### Selection from crystals of three elements on the basis of effective hole mass

Which of 8 crystals of three elements has an effective hole mass of 0.584 mₑ, within 0.040 mₑ? Candidates are calculated one by one, using PBE in Quantum ESPRESSO 7.5.

The band gap of each candidate is known from earlier calculations and is listed below.

```
candidate  structure  band gap (eV)
Mg5ZnS6         Cmmm            1.3
MgZn6O7         Imm2            0.9
Si5PbN8          I-4            1.9
Cd5Te2S3       I-4m2            0.4
Na4H3I         Pm-3m            2.9
AlB5P6            Cm            1.0
Mg3Sc2N4        C2/c            1.8
LiNbO3          C2/m            3.6
```

The selection draws on earlier results for crystals of three elements, in which a larger band gap has mostly been accompanied by a larger effective hole mass. The first candidate is Cd5Te2S3, with an effective hole mass of 0.178 mₑ. The value falls short of the target. We therefore moved to Mg5ZnS6, whose band gap is larger at 1.3 eV, and obtained 0.567 mₑ. That matches the target of 0.584 mₑ, so this is the crystal being looked for.